The question was at which biaxial strain in the (001) plane the minimum optical phonon frequency of NiSi2 (fluorite) would reach 308 cm⁻¹, within 1 cm⁻¹, and we answered it with LDA calculations in SIESTA. Only the settings -1.2, 0, +1.2 and +2.4 % are admissible for the calculations.

We opened with a run at 0 %. It returned 316 cm⁻¹. Since the result was too high and one run said nothing about the direction, the next run went at −1.2 %. It came out at 319 cm⁻¹. We drew a straight line through the last two points, which hit the target near +3.2 %. We ran at +2.4 %, the closest setting we had, and got 300 cm⁻¹. Going by a straight line through the two latest results, the target sat at roughly +0.9 %. The closest setting on offer was +1.2 %, which came out at 308 cm⁻¹. That fell inside the tolerance, and we were done after four runs.